### Tuning the band gap of InAlN2 (Pna2_1) by strain along [010] under uniaxial stress

For InAlN2 (Pna2_1), the strain along [010] under uniaxial stress is sought at which the band gap equals 2.03 eV within 0.01 eV. All runs use r2SCAN in VASP 6.6.1. Of all possible settings, only -1, 0, +1 and +2 % are covered by calculations.

The search begins at 0 %, with a result of 2.07 eV. Too high, and with only one point the trend is unknown. A run at −1 % gives 2.08 eV. With the previous step in the wrong direction, the run at +1 % follows and returns 2.03 eV. That result meets the target of 2.03 eV within the tolerance, so no further runs are needed.